Al2SeS (P-6m2): adjusting pressure to reach a set band gap

This search aimed to find the pressure that brings the band gap of Al2SeS (P-6m2) to 0.86 eV, within 0.02 eV. All runs used LDA in GPAW with local orbitals. All calculations started from structures that had been relaxed with PBE+D3(BJ). Only the settings 0, 1, 2 and 4 GPa were available for the runs.

We started at 0 GPa, which gave 1.19 eV. After the first run at the end of the range gave too high a value, the only settings left were on one side of it. We ran 2 GPa next. The result was 0.98 eV. Drawing a straight line through the last two results put the target near 3.1 GPa. The closest setting we could use was 4 GPa. It gave 0.85 eV. The search ended at 4 GPa, where the value of 0.85 eV met the target.